# Searching crystals that contain lithium for a target mean nearest-neighbour distance

The task: find one of 12 crystals that contain lithium whose mean nearest-neighbour distance is 1.682 Å, within 0.060 Å. We calculate candidates one by one with PBE+D3 in GPAW 26.7.0.

We already know the mean atomic mass for each candidate:

| candidate | mean atomic mass (u) |
|---|---|
| BaLiGaP2 (I-4m2) | 55.19 |
| Li2O (antifluorite) | 9.96 |
| Li2Se (antifluorite) | 30.95 |
| LiC (Immm) | 9.48 |
| LiHO (P4/nmm) | 7.98 |
| Li2ZnSi2O6 (P2) | 21.04 |
| LiMg2Ga (Heusler) | 31.32 |
| Li2S (antifluorite) | 15.31 |
| LiAg2 (P-3m1) | 74.23 |
| LiMg2Tl (Heusler) | 64.98 |
| LiMg2Zn (Heusler) | 30.23 |
| LiHO (R3m) | 7.98 |

Among crystals that contain lithium, a higher mean atomic mass mostly goes with a larger mean nearest-neighbour distance, as earlier results show. This guides our next pick.

1. First we calculate Li2S. We get 2.437 Å.
2. The result lies above the target. The next candidate needs a lower mean atomic mass. We take LiHO (P4/nmm) (7.98 u) and get 1.304 Å.
3. We draw a straight line through the last two points. It predicts the target near a mean atomic mass of 10.43 u. The closest remaining candidate is Li2O (9.96 u). Its result is 1.991 Å.
4. We need a lower value, so we move to a lower mean atomic mass. LiC has 9.48 u and gives 1.722 Å.

This crystal meets the target. No further calculation is needed.